# A search over crystals of space group I4/mmm for a set density

This example searches among 11 crystals of space group I4/mmm. The goal is a density of 9.17 g/cm³, within 0.40 g/cm³. Each run calculates one candidate with PBE in VASP. The mean atomic mass is known in advance for each crystal. Here are the values.

| candidate | mean atomic mass (u) |
|---|---|
| NbW2 | 153.53 |
| Pr2CuO4 | 58.48 |
| EuAl4 | 51.98 |
| MnNi2Pd | 69.69 |
| SrNi2Ge2 | 70.05 |
| CaMn2Ge2 | 59.04 |
| CuBi2O4 | 77.93 |
| Zn3Cd | 77.14 |
| SrP2 | 49.86 |
| Al4Sn | 45.33 |
| Cu3Pt2 | 116.16 |

Earlier results for crystals of space group I4/mmm show that those with a higher mean atomic mass mostly have a higher density. We use this to choose the next candidate.

1. Start with Cu3Pt2. Its density is 14.31 g/cm³.
2. The value is above the target. The next candidate should have a lower mean atomic mass. We take Zn3Cd, whose mean atomic mass is 77.14 u. The result is 7.40 g/cm³.
3. A linear estimate from the last two results gives a mean atomic mass of about 87.13 u. Among the crystals left, CuBi2O4 is nearest, at 77.93 u. There we get 9.15 g/cm³.

This crystal meets the target of 9.17 g/cm³. We stop after three runs.